At which biaxial strain in the plane normal to [001] does the pressure of V2AlC (P6_3/mmc) come to −6 GPa, within 1 GPa? The question was answered with PBE calculations carried out in the unnamed code. Runs are available at -3.82, -0.75, +1.05 and +2.95 % and at no other settings, which means the setting in question can only be one of these.

The initial run is made at +1.05 % and gives −2 GPa. It is known that stretching a crystal lowers the pressure in it. With the current value too high, this pointed the search toward +2.95 %, and the run there gave −6 GPa. This satisfies the tolerance, and the search is complete.